Which of 12 crystals that contain iridium has a maximum zone-centre phonon frequency without LO shift of 720 cm⁻¹, within 20 cm⁻¹? We calculate the maximum zone-centre phonon frequency without LO shift with MACE-MPA-0 in MACE, one candidate at a time. The following table gives, for every candidate, the mean nearest-neighbour distance known from earlier calculations.

| candidate | structure | mean nearest-neighbour distance (Å) |
|---|---|---|
| Ir2Si | P6_3/mmc | 2.522 |
| Ir3WO8 | Cmmm | 2.001 |
| Ti4Cu3Ir | P4/mmm | 2.668 |
| Fe3Ni2IrB6 | Amm2 | 1.967 |
| NiIrSi | half-Heusler | 2.407 |
| PdIrGe | P6_3/mmc | 2.572 |
| TaIrO4 | P2_1/c | 2.036 |
| PdIrSi2 | P2_1/m | 2.430 |
| AlCuIr | Imma | 2.511 |
| CaZrIr6Si4 | P6/mmm | 2.542 |
| AlCuIr | Fmmm | 2.493 |
| Al8Cu2PtIr | C222 | 2.574 |

The choice of the next candidate follows a trend seen in earlier results for crystals that contain iridium: a larger mean nearest-neighbour distance mostly comes with a lower maximum zone-centre phonon frequency without LO shift. We take AlCuIr (Imma) first and obtain a maximum zone-centre phonon frequency without LO shift of 410 cm⁻¹. We are below the target and move to TaIrO4, whose mean nearest-neighbour distance of 2.036 Å is smaller. This gives 678 cm⁻¹. The value lies below the target. We therefore choose Fe3Ni2IrB6, with a smaller mean nearest-neighbour distance of 1.967 Å, and obtain 723 cm⁻¹. The result meets the target of 720 cm⁻¹, so this crystal is the one sought.